Finding the share of P replaced by Sb that gives Mg6AsP3 (R-3m) a set formation energy

Goal: a formation energy of -0.31 eV/atom ± 0.01 eV/atom for Mg6AsP3 (R-3m), by varying the share of P replaced by Sb. Calculations: PET-OMat-S, UPET. Runs are possible only at 0, 33.3, 66.7 and 100 %.

At 0 %: -0.48 eV/atom. With the extreme setting the value is too low, which leaves settings on one side only. 33.3 % comes next and gives -0.42 eV/atom. A straight line through the last two runs reaches the target near 94 %. The nearest available setting, 100 %, gives -0.29 eV/atom. The target lies between the results at 33.3 % and 100 %, so 66.7 % comes next and gives -0.36 eV/atom. The target -0.31 eV/atom lies between the results for 66.7 % and 100 %, but neither is within the tolerance. Closest is 100 %, with -0.29 eV/atom. A straight line between the two reaches the target at about 90 %.